This search aims to find which of 13 crystals that contain thallium reaches a mean nearest-neighbour distance of 3.03 Å, to within 0.04 Å. The calculations use PBEsol in VASP, one crystal after another.

The mean atomic mass of all candidates is already available and is shown below.

```
candidate  structure  mean atomic mass (u)
TlW2BiO6        Pmm2                  87.7
TlS           I4/mcm                 118.2
TlPt5Si       P4/mmm                 172.6
Cr2TlBiO6       Pmm2                  61.3
LaTlS2          R-3m                 101.9
Na2TlAgO2       I4mm                  65.0
TlBiTeSe         R3m                 155.0
TlBi2         P6/mmm                 207.4
Sc6TlSnB2      Fm-3m                  61.4
YTlAu2       Heusler                 171.8
TlAgSn2P4        I-4                  84.2
Rb2TlWF6       Fm-3m                  67.3
Li3TlTe3       Pm-3m                  86.9
```

The choice is guided by a trend seen in earlier results for crystals that contain thallium: those with a higher mean atomic mass mostly have a larger mean nearest-neighbour distance as well. The calculation begins with Li3TlTe3 and returns 2.96 Å. Being too low, the result points towards a higher mean atomic mass, so LaTlS2 is tried next. Its mean atomic mass is 101.9 u, and it yields 2.96 Å. The result falls short, which calls for a crystal with a higher mean atomic mass. The choice falls on TlS, at 118.2 u, and the calculation gives 2.75 Å. With TlS, the value went the wrong way, which shows that the mean atomic mass is not the only thing that matters. Even so, the search carries on. Since the value is below the target, the search moves to a crystal with a higher mean atomic mass, namely TlBiTeSe (155.0 u), which gives 3.06 Å. That falls inside the tolerance, so this is the crystal the search set out to find.